Which of the crystals of three elements has the wanted maximum zone-centre phonon frequency without LO shift?

Which of 11 crystals of three elements has a maximum zone-centre phonon frequency without LO shift of 157 cm⁻¹, to within 20 cm⁻¹? We calculate the maximum zone-centre phonon frequency without LO shift for one candidate at a time, using MACE-MPA-0+D3(BJ) in MACE 0.3.16. We begin with the mean atomic mass, already known for each candidate and collected in the table.

| candidate | structure | mean atomic mass (u) |
|---|---|---|
| Pb2CO2 | I-4m2 | 92 |
| VFeSb | half-Heusler | 76 |
| Y4As2O3 | P-6m2 | 61 |
| ZrZnO3 | R3c | 41 |
| La5ScO9 | P3m1 | 59 |
| MgTiO3 | C2/m | 24 |
| NaTaSe3 | R3c | 88 |
| TiBrN | Pmmn | 47 |
| Mg2TeS | P3m1 | 52 |
| ScAl3O6 | Cm | 22 |
| AgInTe2 | I-42d | 119 |

Earlier results for crystals of three elements show that mean atomic mass and maximum zone-centre phonon frequency without LO shift mostly move in opposite directions, so that a higher mean atomic mass tends to go with a smaller value of maximum zone-centre phonon frequency without LO shift. We use this to guide the choice among the candidates.

The search opens with Y4As2O3, whose maximum zone-centre phonon frequency without LO shift is 495 cm⁻¹. The value lies above the target, so the next candidate should have a higher mean atomic mass. We take Pb2CO2, with 92 u, and obtain 512 cm⁻¹. The step to Pb2CO2 went against the rule of thumb and away from the target. The mean atomic mass alone does not settle the matter, so we go on. Since the result is too high, we choose AgInTe2, whose mean atomic mass of 119 u is higher. The calculation gives 166 cm⁻¹. The result meets the condition, so this is the crystal sought, found after three runs.